Search for the biaxial strain in the (001) plane that yields a target strain normal to the plane in Ti2WGe6 (C222)

The biaxial strain in the (001) plane required for the strain normal to the plane of Ti2WGe6 (C222) to reach -0.52 %, within a tolerance of 0.10 %, is located by a series of r2SCAN runs in VASP 6.6.1. The accessible settings were limited to -3, -1.5, +1.5 and +3 %, and no intermediate values were considered.

A value of -1.06 % results from the initial calculation at +3 %.

The value obtained so far was too low. Since a crystal that is stretched in a plane usually gets thinner across it, the search was moved to +1.5 %, where -0.51 % was obtained.

With this value, the target of -0.52 % is reached within the tolerance after two runs, and the search was stopped.

Interpolation between the runs places a value of exactly -0.52 % at about +1.53 %.